**Selecting among crystals of space group C2/c that contain oxygen by formation energy**

There are 11 crystals of space group C2/c that contain oxygen to choose from. The aim is a formation energy of −3.01 eV/atom, within 0.08 eV/atom. Candidates are calculated one after the other with MACE-MPA-0 in MACE.

We already have the volume per atom of each candidate from earlier calculations. The values are as follows.

| candidate | volume per atom (Å³) |
|---|---|
| YScSi2O7 | 12.67 |
| GeO2 | 17.05 |
| BaCaPdO3 | 16.10 |
| YTaO4 | 12.66 |
| Al2Ge2O7 | 11.89 |
| NaAlSi2O6 | 10.48 |
| Na2LiAgO2 | 15.38 |
| NaSbO2 | 16.08 |
| LuYSi2O7 | 13.08 |
| Li2HfO3 | 10.15 |
| Na2GeO2 | 17.14 |

We use a rule from earlier results for crystals of space group C2/c that contain oxygen. In these crystals, the formation energy mostly rises with the volume per atom. So a larger volume per atom points to a higher formation energy. The search begins with Na2LiAgO2, which gives −1.11 eV/atom. The result is too high. The search moves to a smaller volume per atom. The next candidate is Li2HfO3, at 10.15 Å³. It yields −2.96 eV/atom. The value meets the target of −3.01 eV/atom. The search ends with this crystal.